Identification among crystals that contain gallium of a crystal with a given band gap

Which of 12 crystals that contain gallium has a band gap of 1.595 eV, to within 0.040 eV? Candidates are calculated one after another with HSEsol in VASP. All structures used here were previously relaxed with PBE+D3(BJ). For all candidates, the mean atomic mass is available in advance, as shown below.

| candidate | structure | mean atomic mass (u) |
|---|---|---|
| AlGa2InTe4 | P3m1 | 99 |
| GaCuBr4 | C2/m | 75 |
| Ga3InSe2S2 | P3m1 | 68 |
| GaInSe2 | P6_3mc | 86 |
| Ga4Se3S | P3m1 | 68 |
| AlGa2InSe4 | P3m1 | 75 |
| Ga2TeSe | P3m1 | 87 |
| GaInTe2 | P6_3mc | 110 |
| GaInSe2 | R3m | 86 |
| Al2Ga2Te2SeS | P3m1 | 70 |
| Ga5In3Te3Se5 | P3m1 | 92 |
| GaSe | P6_3/mmc | 74 |

In earlier results for crystals that contain gallium, those with a higher mean atomic mass have, for the most part, a smaller band gap. The selection of candidates takes this into account.

For the first candidate, AlGa2InTe4, the calculation yields 0.744 eV.

This lies below the target. With its lower mean atomic mass of 74 u, GaSe is calculated next and gives 1.638 eV.

With the value too high, GaCuBr4 is chosen next for its higher mean atomic mass of 75 u. The calculation returns 1.599 eV.

This lies within the tolerance around the target of 1.595 eV, so this crystal is the one sought. The search required three runs.